Matching a target electron affinity among films with (11-20) faces

Calculations with r2SCAN in the unnamed plane-wave code were made for one candidate after another, to find among 11 films with (11-20) faces one with an electron affinity of 4.636 eV within 0.100 eV.

The band gap of each candidate was known from earlier calculations and is listed in the table below.

```
candidate         crystal structure             film  band gap (eV)
LiAlO2(11-20)                  R-3m            8.4 Å          4.243
Al3GaP2N2(11-20)               P3m1            5.2 Å          1.672
GaSb(11-20)                wurtzite           12.8 Å          0.935
Si2Ge3Sn(11-20)                P3m1  6.0 Å, H-capped          1.708
BaSrO2(11-20)                  R-3m            3.8 Å          2.338
ScInCdO4(11-20)                 R3m            3.5 Å          2.413
AlGaAsN(11-20)                 P3m1           10.8 Å          0.211
ZnSe(11-20)                wurtzite            8.1 Å          2.687
GaAlAs2(11-20)                 P3m1            8.0 Å          1.814
GaAlP2(11-20)                  P3m1            5.8 Å          1.477
CuScO2(11-20)                  R-3m            6.4 Å          2.532
```

For films with (11-20) faces, earlier results showed that the electron affinity was mostly smaller where the band gap was larger. The search made use of this. First, Al3GaP2N2(11-20) was calculated, giving 3.938 eV. This was too low, so a crystal with a smaller band gap came next: GaSb(11-20), with 0.935 eV. It gave 3.873 eV. Contrary to the rule of thumb, GaSb(11-20) gave a result further from the target. The band gap evidently did not decide everything, and the search continued. A result that low called for a smaller band gap. The next candidate, AlGaAsN(11-20), with a band gap of 0.211 eV, gave 4.626 eV. This was the crystal that had been looked for, and the search ended.